Goal: among 9 crystals of space group Pm, one with a net spin moment per atom of 1.393 μB, within 0.060 μB. I run LDA in GPAW 26.7.0 on the candidates one after the other. Before these runs, the structures were relaxed with PBEsol.

Here is the density of states near the Fermi level of each candidate, as known from earlier work:

| candidate | DOS within 0.2 eV of the Fermi level (states/eV per atom) |
|---|---|
| Co3IrSi4 | 0.472 |
| Co3Pd3Si2Ge | 0.852 |
| MnFe3NiPd | 1.379 |
| Fe3Co4Pd | 0.952 |
| VNi2PtSi4 | 0.605 |
| MnFe3NiPt | 1.392 |
| CoCu4Ag | 0.598 |
| CrMoBiSb3 | 0.948 |
| MnCo2NiB4 | 0.506 |

Among crystals of space group Pm, a higher density of states near the Fermi level has mostly gone with a larger net spin moment per atom in earlier results, so I let that guide the choice.

Candidate 1 is Co3Pd3Si2Ge. Result: 0.164 μB.

That is too low, so next is a crystal with a higher density of states near the Fermi level: MnFe3NiPt, at 1.392 states/eV per atom. It gives 1.349 μB.

MnFe3NiPt comes out at 1.349 μB, which meets the target of 1.393 μB.